Which of the crystals that contain silver reaches the wanted transverse speed of sound

The aim here is to find which of 14 crystals that contain silver has a transverse speed of sound of 1.78 km/s within 0.04 km/s, calculating the transverse speed of sound with PET-OMAD-S in UPET for one candidate at a time.

Previous calculations supply the volume per atom for all candidates, listed in the table that follows.

```
candidate	volume per atom (Å³)
Zn7Ag (P-6m2)	14.14
CaLiAlAg (F-43m)	19.33
ZnAg3 (Cu3Au type)	15.88
LiMg2Ag3 (P-3m1)	16.94
Ag3Sn (Cu3Au type)	18.17
In3Ag12Au (Pmmm)	17.45
NbAg3Te2S2 (Cmm2)	28.48
CuAgRu (I4mm)	13.79
AgInTe2 (R-3m)	26.11
AlAg3 (Cu3Au type)	16.21
HfAg2MoO6 (R-3)	11.95
AgIr3 (Cu3Au type)	14.61
ZnCuAgSnTe4 (Aem2)	29.72
CaAg3 (Cu3Au type)	19.64
```

Earlier results for crystals that contain silver show that those with a larger volume per atom mostly have a lower transverse speed of sound, and this guided the choice of candidates. The search begins with AgInTe2, which gives a transverse speed of sound of 1.64 km/s. Since the result lies below the target, the next candidate has a smaller volume per atom. It is CaAg3, at 19.64 Å³, and it gives 1.02 km/s. With CaAg3, the value moves away from the target rather than toward it, so the volume per atom cannot be the whole story. The search therefore continues. As the result falls short of the target, HfAg2MoO6, with a smaller volume per atom of 11.95 Å³, is calculated next and gives 2.80 km/s. The two most recent results, joined by a straight line, point to a volume per atom near 16.36 Å³, and AlAg3, with 16.21 Å³ the closest of those left, gives 1.79 km/s. This crystal meets the target within the tolerance and ends the search.